The question is which of 11 crystals that contain silicon reaches a volume per atom of 17.58 Å³ within 0.50 Å³. Calculations with PET-OMat-S in UPET 0.3.1 address one candidate at a time. Candidates, with mean atomic mass as already known:

```
candidate          mean atomic mass (u)
Si3Ge5Pb2 (C2)                       86
SrGaNi2Si (I4mm)                     61
Al4SiC2 (R3m)                        23
TiVSi2 (Immm)                        39
Mg4HfSi2SnN8 (P1)                    35
RuSi2 (fluorite)                     52
ZrHf2IrSi4 (Pm)                      94
FeCo3Si2 (Cm)                        48
Si2Ge5Sn (R3m)                       67
CoPtSiGe (P4mm)                      89
SiGe7 (Pmm2)                         67
```

Earlier results for crystals that contain silicon show that those with a higher mean atomic mass mostly have a larger volume per atom. This guides the choice of candidates.

Candidate 1, Si2Ge5Sn: volume per atom 24.45 Å³. Too high. Next is Mg4HfSi2SnN8, with the lower mean atomic mass of 35 u, giving 12.51 Å³. By a linear estimate from the last two results, the target lies at about 49 u in mean atomic mass. Next is FeCo3Si2 (48 u): 10.82 Å³. The value for FeCo3Si2 departs from the target, against expectation from mean atomic mass. Other factors matter. The search continues. Since the result is below the target, I picked a crystal with a higher mean atomic mass: SrGaNi2Si, at 61 u. It gives 17.63 Å³. This crystal is the one sought. Search complete.